### In2SeS (Pmn2_1): finding the pressure that gives a wanted volume per atom

The aim here is to find the pressure at which In2SeS (Pmn2_1) has a volume per atom of 22.920 Å³, to within 0.200 Å³. The runs were done with PBE in Quantum ESPRESSO 7.5. Calculations are available only at the following settings: 0, 2, 4 and 6 GPa.

A first calculation at 0 GPa yields 27.408 Å³. The value so far is too high. Since pressure lowers the volume per atom, the next setting to try is 2 GPa, which gives 24.741 Å³. A straight-line estimate through the last two runs lands at about 3.4 GPa. Since 4 GPa is the nearest available setting, that was run next, giving 23.412 Å³. Still short of the target, though in the right direction. A run further along, at 6 GPa, yields 22.533 Å³. The search ends without a match. Settings 4 GPa and 6 GPa sit next to each other and bracket the target of 22.920 Å³, yet both miss it by more than the tolerance. Of the two, 6 GPa comes closest at 22.533 Å³, and linear interpolation puts the target at roughly 5.1 GPa.

For reference, here are the runs from this entry in the order in which they were done.

```
pressure (GPa)  volume per atom (Å³)
0                             27.408
2                             24.741
4                             23.412
6                             22.533
```